The mean nearest-neighbour distance of TaNbN2 (C2) depends on the share of N replaced by C. Runs with PBE in VASP 6.6.1 are used to find where it comes to 2.126 Å, within 0.004 Å. Runs can only be done at 0, 33.3, 66.7, 83.3 and 100 %. Nothing in between is available.

A first run at 100 % gives a value of 2.167 Å. With the first run at an extreme setting giving too high a value, there was only one way to go, and 66.7 % was run next, giving 2.126 Å. The target of 2.126 Å is met within the tolerance, and the search finishes after two runs.